The question addressed here is what share of In replaced by Ga gives InP (zinc blende) a bulk modulus of 59.51 GPa, to within 0.90 GPa. Each step is a calculation with PBE, carried out in VASP 6.6.1. The available settings are limited to 0, 25, 50, 75 and 100 %.

A first calculation at 100 % returns 78.17 GPa. The first run used a setting at one end of the available range, and its value was too high. Only settings on one side therefore remain, and the next is 50 %, which gives 66.95 GPa. From a linear estimate the target should lie at roughly 17 %. The run is made at 25 %, the closest available setting, and returns 63.05 GPa. On a straight-line estimate the target falls at about 2 %, so the next run is at the nearest setting, 0 %. It gives 59.73 GPa. As this is close enough to the target of 59.51 GPa, no further runs were needed.